Search over biaxial strain in the (001) plane for ZnS (zinc blende). Target band gap: 2.325 eV ± 0.002 eV. Method revPBE+D3(BJ), program PySCF. Geometry came from a prior PBEsol relaxation. The available settings are -0.8, 0, +0.8 and +1.6 %, and no others can be run.

The first calculation, at +0.8 %, returns 2.257 eV. The value falls short of the target. A probe at 0 % returns 2.326 eV. This result is close enough to 2.325 eV, and the search ends. Interpolated setting for exactly 2.325 eV: about +0.012 %.